# NbAlO4 (C2/m): finding the biaxial strain in the (001) plane that gives the wanted minimum optical phonon frequency

We look for the biaxial strain in the (001) plane at which the minimum optical phonon frequency of NbAlO4 (C2/m) reaches 122.1 cm⁻¹, within 0.4 cm⁻¹, and answer this with SevenNet-l3i5 calculations in SevenNet. We restrict the search to -4.5, -3, -1.5 and 0 %, since the setup allows runs at these settings only.

The first run, at 0 %, gives 111.0 cm⁻¹. Because the first run starts at the end of the available range and falls short of the target, the search continues only on the remaining side. Setting -1.5 % follows and yields 117.1 cm⁻¹. The last two runs define a straight line that meets the target at roughly -2.7 %. We take -3 %, the nearest available setting, and obtain 121.2 cm⁻¹. Still short of the target, we push further to -4.5 %, which gives 123.3 cm⁻¹. The target of 122.1 cm⁻¹ lies between the results for -4.5 % and -3 %, two neighbouring settings, but neither result falls within the tolerance. The closest is -3 %, with 121.2 cm⁻¹. A straight line between the two results reaches the target at about -3.6 %.